## Target mean nearest-neighbour distance among crystals of space group Fmm2

One candidate at a time, PBE calculations in CP2K give the mean nearest-neighbour distance of 9 crystals of space group Fmm2, until one reaches 2.44 Å within 0.02 Å.

Known values of the mean atomic mass for the candidates:

| candidate | mean atomic mass (u) |
|---|---|
| Si3Sn | 50.74 |
| K2Na2Pb2PN3 | 61.16 |
| ZnRh2Ge3 | 81.52 |
| In4TeSe2S | 97.11 |
| Cs2SnI3Br3 | 111.66 |
| Mg6BiSbAs2 | 62.64 |
| TaNb2W4 | 157.45 |
| Si2GeSn | 61.88 |
| Al3Cu2Rh | 51.82 |

In crystals of space group Fmm2, earlier results link a higher mean atomic mass mostly to a larger mean nearest-neighbour distance. This trend guides which candidate comes next.

The search begins with Mg6BiSbAs2, at 2.78 Å.

This is too high, so a crystal with a lower mean atomic mass is next: Si3Sn, at 50.74 u. It gives 2.43 Å.

The target of 2.44 Å is met by Si3Sn, at 2.43 Å, after two runs.